Which of 13 crystals that contain phosphorus has an elastic constant C33 of 130.5 GPa, within 4.0 GPa? I calculate the elastic constant C33 candidate by candidate with PET-MAD-S 1.6+D3(BJ) in UPET 0.3.1. Before starting, I collect the known volume per atom of each candidate from earlier calculations in a table.

| candidate | volume per atom (Å³) |
|---|---|
| Ga3In2As4P (R3m) | 24.152 |
| Sn2AsP (R3m) | 31.477 |
| In6As5P (P3m1) | 27.537 |
| CaAlPO (P6_3mc) | 17.222 |
| In8As5P3 (R3m) | 26.968 |
| BaZnPF (P4/nmm) | 19.942 |
| Cu2AgPSe4 (I-42m) | 21.341 |
| CdHgPCl (R3m) | 27.333 |
| LuAgPF (R3m) | 16.215 |
| Rb5PF2 (P4/mmm) | 33.963 |
| GaInP2 (P-4m2) | 22.542 |
| SnPbBiP (R3m) | 37.305 |
| In5Sb3P2 (R3m) | 30.557 |

I guide the choice by a trend seen in earlier results for crystals that contain phosphorus: those with a larger volume per atom mostly have a lower elastic constant C33.

Run 1: GaInP2, with an elastic constant C33 of 111.3 GPa. With the result below the target, I go to a smaller volume per atom and calculate BaZnPF (19.942 Å³). It gives 84.0 GPa. The result for BaZnPF went against the expected direction, so the volume per atom is not all that matters. I carry on with the search. With the result below the target, I go to a smaller volume per atom and calculate LuAgPF (16.215 Å³). It gives 136.5 GPa. I estimate with a straight line through the last two results that the target lies at a volume per atom of about 16.641 Å³. The nearest remaining candidate, CaAlPO (17.222 Å³), gives 128.1 GPa. This crystal is the one I was looking for, so the search ends here.